### Locating a required change in volume per atom among bismuth-doped crystals

With PBEsol in VASP, 10 bismuth-doped crystals are calculated one at a time until a change in volume per atom within 0.300 % of 1.871 % is found. The candidates and their distance to the site's neighbours, as obtained in earlier calculations, are set out below.

```
candidate   crystal structure                      defect  mean distance to neighbours (Å)
Ba2TiSnO6                Amm2  Bi-doped, cell of 40 atoms                            2.173
SiGeO4                 C222_1  Bi-doped, cell of 24 atoms                            2.107
SnPbTe2                P4/mmm  Bi-doped, cell of 32 atoms                            3.160
ZrHfO4                   Cmmm  Bi-doped, cell of 24 atoms                            2.214
Sn2TeSe                  R-3m  Bi-doped, cell of 28 atoms                            3.071
LiMoC2                   R-3m  Bi-doped, cell of 28 atoms                            2.352
Mg3Pb3SeS5               P3m1  Bi-doped, cell of 48 atoms                            2.903
TiMoN2                  P-6m2  Bi-doped, cell of 36 atoms                            2.365
CaPbS2                   R-3m  Bi-doped, cell of 28 atoms                            3.073
NaAlTeS                  Pmm2  Bi-doped, cell of 32 atoms                            2.684
```

Earlier results for bismuth-doped crystals show that those with a larger distance to the site's neighbours mostly have a smaller change in volume per atom. This guides the choice of candidates.

1. Bi-doped Sn2TeSe is calculated first, giving a change in volume per atom of 0.233 %.
2. Below target. Next: Bi-doped NaAlTeS, smaller distance to the site's neighbours (2.684 Å). Result: 0.336 %.
3. Too low. Moving to a smaller distance to the site's neighbours, the search takes Bi-doped TiMoN2, whose distance to the site's neighbours is 2.365 Å, and obtains 3.764 %.

After three runs, the search was stopped. The selection rule, applied to the data collected, places the required distance to the site's neighbours between 2.365 Å and 2.684 Å. No untried candidate lies within these bounds. Nearest result: Bi-doped NaAlTeS, with 0.336 %.